Goal: find the share of Pd replaced by Ag at which the density of Co5Pd2 (R-3m) reaches 9.726 g/cm³, within 0.020 g/cm³. Calculated with PBE in the unnamed plane-wave code. Settings are limited to 0, 25, 50, 75 and 100 %. Other values cannot be run.

At 50 % the value is 9.511 g/cm³.

Too low. Probe at 75 % to find the direction. It gives 9.410 g/cm³.

Direction was wrong. Other side, 25 %, gives 9.616 g/cm³.

Right direction, not far enough. Next: 0 %. It gives 9.719 g/cm³.

This meets the target of 9.726 g/cm³. Done after four runs.